Here the question is which of 11 crystals that contain lithium gives an effective hole mass of 0.412 mₑ. A deviation of 0.060 mₑ is allowed. The effective hole mass is calculated candidate by candidate, using PBEsol in VASP 6.6.1. For each candidate, the band gap has already been calculated. The values are collected below.

```
candidate             band gap (eV)
Li3NbTe3S (R3m)                1.43
NaLiIn2Te4 (I422)              0.45
LiGa2CuTe4 (I-4)               0.86
LiBiSe2 (R-3m)                 0.90
Na3LiAl4O8 (C2)                3.81
LiTaSe2 (P6_3/mmc)             0.63
KLiTaNbSe6 (R3)                0.42
Li4Zn4SbP3 (P-43m)             0.35
SrLi2TaNbO7 (P4/mmm)           1.58
Li4SiCS6 (C2)                  1.09
Li5SbO (F-43m)                 0.83
```

Among crystals that contain lithium, a larger band gap mostly goes with a larger effective hole mass. Earlier results show this. We use it to pick the next candidate.

The search begins with Li4SiCS6. The effective hole mass is 0.959 mₑ. The result is above the target. A crystal with a smaller band gap is needed. Li4Zn4SbP3 has a band gap of 0.35 eV, and it gives 0.163 mₑ. A linear estimate points to a band gap of roughly 0.58 eV. Of the remaining crystals, LiTaSe2 is closest, with 0.63 eV. The calculation gives 0.736 mₑ. A straight line through the last two results puts the target at a band gap of about 0.47 eV. Among the crystals left, NaLiIn2Te4 comes nearest, at 0.45 eV. It gives 0.435 mₑ. That is close enough to 0.412 mₑ. So this crystal is the answer. It took four runs.